## A search over biaxial strain in the (001) plane for a target minimum direct gap in BaSrTi2O6 (Fm-3m)

Aim of this experiment: find the biaxial strain in the (001) plane that brings the minimum direct gap of BaSrTi2O6 (Fm-3m) to 1.56 eV (tolerance 0.01 eV). Method: PBE, as implemented in VASP 6.6.1. In this protocol, the allowed settings are fixed to 0, +1.5, +3 and +4.5 %. Intermediate settings cannot be run.

At 0 %, the first calculation gives 1.75 eV. Because the opening run was made at an extreme setting and already gave a value that is too high, the search can only move in one direction. We continue with +1.5 %, which yields 1.67 eV. Drawing a straight line through the last two results, we expect the target near +3.6 %. The closest setting we can use is +3 %. It gives 1.59 eV. The last change helped but did not go far enough. Going on to +4.5 % gives 1.52 eV. Between +3 % and +4.5 % there is no further setting to try. Their results bracket the target of 1.56 eV, but neither lies within the tolerance, so the search stops here. We report +3 % as the closest, with 1.59 eV, and note that a linear interpolation places the target at about +3.6 %.